The question was at which biaxial strain in the (100) plane the density of CdHg2S3 (Cm) would be 7.178 g/cm³, with a tolerance of 0.010 g/cm³. It was answered by runs with PBEsol+D3(BJ) in SIESTA. The runs were restricted to the following settings: -3, -2, -1 and 0 %.

A first calculation at 0 % yielded 6.971 g/cm³. It was known that stretching a crystal usually lowers its density. As the value was too low, -1 % was chosen next, and it gave 7.034 g/cm³. From the last two runs, a linear estimate placed the target at roughly -3.3 %. The nearest setting available was -3 %, which gave 7.175 g/cm³. The target of 7.178 g/cm³ was thereby met within the tolerance, and the search ended after three runs.